At which strain along [1-100] under uniaxial stress does the density of WMoS4 (R3m) come to 6.494 g/cm³, within 0.006 g/cm³? The question was answered with PBE+D3(BJ) calculations carried out in VASP. Runs are available at -1.5, -0.75, 0, +0.75 and +1.5 % and at no other settings, which means the setting in question can only be one of these.

Starting at 0 %, the calculation gives 6.539 g/cm³.

It is known that stretching a crystal usually lowers its density. With the current value too high, this pointed the search toward +1.5 %, and the run there gave 6.483 g/cm³.

Because the target lies between the values found at 0 % and +1.5 %, the next setting is +0.75 %, where the result is 6.511 g/cm³.

No available setting met the tolerance. The target 6.494 g/cm³ lies between the results for +0.75 % and +1.5 %, which are neighbours among the settings, but neither came close enough. The nearer of the two is +1.5 %, at 6.483 g/cm³, and a straight line between the two results reaches the target at about +1.21 %.